For La2Ti2O7 (Fd-3m), the biaxial strain in the (110) plane giving a density of 5.47 g/cm³, with a tolerance of 0.01 g/cm³, was searched for. The calculations were carried out at the r2SCAN level using VASP. The accessible settings are restricted to 0, +1, +2 and +3 %, and no runs are possible at any other value.

The starting point was +1 %, for which 5.62 g/cm³ was found.
So far the result is too high. It is known that stretching a crystal usually lowers its density. Accordingly, +3 % is chosen as the next setting, and 5.47 g/cm³ is obtained.
The target of 5.47 g/cm³ is thus met within the tolerance, and the search is ended after two runs.